## Choosing the strain along [001] under uniaxial stress for BaSrGa4Te8 (C2) to reach a set volume per atom

For BaSrGa4Te8 (C2), the aim is a volume per atom of 32.788 Å³ within 0.020 Å³. The strain along [001] under uniaxial stress is varied, and each setting is calculated with PBEsol in VASP. The calculations are restricted to the following settings: -0.75, 0, +0.75 and +1.5 %.

A first calculation at 0 % gives a value of 32.719 Å³.

Because stretching a crystal usually gives it more volume, a result that is too low tells us which side of the range to try next. We therefore choose +0.75 % and obtain 32.836 Å³.

No setting among those available is within the tolerance. The results for the neighbouring settings 0 % and +0.75 % enclose the target of 32.788 Å³, and the nearer one is +0.75 % with 32.836 Å³. If the result varies linearly between them, the target corresponds to about +0.44 %.